Task: find which of 9 sheets that contain sulfur has an electron affinity of 4.617 eV, within 0.080 eV. The electron affinity is calculated for one candidate at a time with PBE in VASP. Starting point: band gap per candidate, from earlier calculations.

| candidate | band gap (eV) |
|---|---|
| Ga2In2TeS3 | 1.091 |
| AlHSO | 3.618 |
| ZrHf3S8 | 1.244 |
| ScBiS3 | 2.146 |
| Zr2PtSnS8 | 0.957 |
| ZnS | 2.546 |
| Al4Ga2Se3S3 | 2.099 |
| Y2Ge2S5 | 1.081 |
| Ga3TeSeS | 1.668 |

In earlier results for sheets that contain sulfur, band gaps and electron affinities mostly moved in opposite directions: a larger band gap, a smaller electron affinity. This trend guides the selection here.

First candidate: Zr2PtSnS8. Calculated electron affinity: 5.427 eV. Too high. Moving to a larger band gap, Ga3TeSeS (1.668 eV) is calculated and yields 4.000 eV. By a linear estimate the target corresponds to a band gap of about 1.361 eV. The nearest remaining candidate, ZrHf3S8 (1.244 eV), gives 5.175 eV. Result of three runs: the target of 4.617 eV was not reached. According to the data collected and the rule used to choose candidates, the wanted crystal should have its band gap between 1.244 eV and 1.668 eV. No untried candidate lies in that interval. The nearest value was 5.175 eV, for ZrHf3S8.